Finding the pressure that gives MgZnSeS (P3m1) a chosen lattice parameter a

For MgZnSeS (P3m1), what pressure gives a lattice parameter a of 3.9415 Å within 0.0060 Å? Calculations with PET-MAD-S 1.6+D3(BJ), done in UPET, will tell us. Only a fixed set of settings is available for the runs, namely 0, 1.5, 3 and 6 GPa.

To start, we try 0 GPa, which gives 3.9728 Å. The result so far is too high. Since pressure usually shortens the lattice parameters, the next setting should lie on the side that corrects this, so we ran 3 GPa, which gave 3.9073 Å. Assuming the result changes linearly through the last two runs, the target lies at about 1.4 GPa. Using the nearest possible setting, 1.5 GPa, we obtain 3.9385 Å. That is close enough to the target of 3.9415 Å, and no further runs were needed. In total the search took three runs.